At which share of Ti replaced by Zr does the lattice parameter c of HfTiN2 (P2/m) reach 7.6970 Å, within 0.0200 Å? We answered this with calculations using PBEsol in VASP 6.6.1. Calculations are available only at 0, 33.3, 66.7 and 100 %, so the answer is limited to these settings.

A first calculation at 100 % yields 7.8213 Å. With the first run at an extreme setting giving too high a value, there was only one way to go, and 33.3 % was run next, giving 7.6496 Å. A linear estimate from the last two runs points to about 52 %. We used 66.7 %, as near to this as possible, and found 7.7386 Å. Since the target of 7.6970 Å lies between the results for 33.3 % and 66.7 %, which are neighbours among the available settings, and neither is within the tolerance, the search finds no suitable setting. The best is 66.7 % with 7.7386 Å. A straight line through both results meets the target near 51 %.